The question is which of 9 crystals of space group Immm has a longitudinal speed of sound of 6.9 km/s, within 0.1 km/s. The longitudinal speed of sound is calculated with PBEsol in VASP 6.6.1, one candidate at a time. The candidates and their known mean atomic masses are as follows.

| candidate | mean atomic mass (u) |
|---|---|
| WGe3O8 | 44.14 |
| Pb3SeS2 | 127.45 |
| InTe | 121.21 |
| GaIn2N3 | 56.90 |
| HfVSn2O8 | 49.57 |
| Zr2Hf3N5 | 78.80 |
| Sn3PbO8 | 57.61 |
| Li9Bi2Sb | 50.18 |
| Al2Cd | 55.46 |

In earlier results for crystals of space group Immm, the longitudinal speed of sound was mostly lower where the mean atomic mass was higher. I took this as the guide for the search.

I started with GaIn2N3. Its longitudinal speed of sound comes out as 6.4 km/s. That is too low, so the next candidate has a lower mean atomic mass: WGe3O8, at 44.14 u. It gives 7.1 km/s. A straight line through the last two results puts the target at a mean atomic mass of about 47.79 u. Of those left, HfVSn2O8 comes nearest (49.57 u), and it gives 6.9 km/s. So the answer is HfVSn2O8: its value of 6.9 km/s is close enough to 6.9 km/s.